## A numerical search through crystals of space group C2 for a wanted band gap

Using SIESTA 5.4.2 with PBE, I determine which of 10 crystals of space group C2 has a band gap of 1.4 eV, to within 0.2 eV, by calculating one candidate after another. The table below lists the mean nearest-neighbour distance of each candidate, taken from earlier calculations.

\begin{tabular}{lr}
\hline
candidate & mean nearest-neighbour distance (Å) \\
\hline
Hf3GeO8 & 1.872 \\
HfCoNiSi2 & 2.376 \\
Y4N3F3 & 2.257 \\
TaAlAs & 2.654 \\
Si2GeO6 & 1.661 \\
LuYSi2O7 & 1.757 \\
CaZn2O3 & 2.040 \\
SiSn3S8 & 2.327 \\
Cd4CuAuSn4 & 2.775 \\
Mg10GaTl & 3.110 \\
\hline
\end{tabular}

Earlier results for crystals of space group C2 show that those with a larger mean nearest-neighbour distance mostly have a smaller band gap. I use this to guide the choice of the next candidate. Run 1: CaZn2O3, with a band gap of 1.8 eV. With the result above the target, I go to a larger mean nearest-neighbour distance and calculate Y4N3F3 (2.257 Å). It gives 1.7 eV. Drawing a straight line through the last two results gives a mean nearest-neighbour distance of about 2.908 Å for the target. Of those left, Cd4CuAuSn4 is closest, at 2.775 Å. The result is 0.0 eV. The linear estimate points to a mean nearest-neighbour distance of about 2.348 Å. I take SiSn3S8, whose mean nearest-neighbour distance of 2.327 Å is nearest among the remaining ones, and get 1.4 eV. With this crystal the target is met, and I end the search after four runs.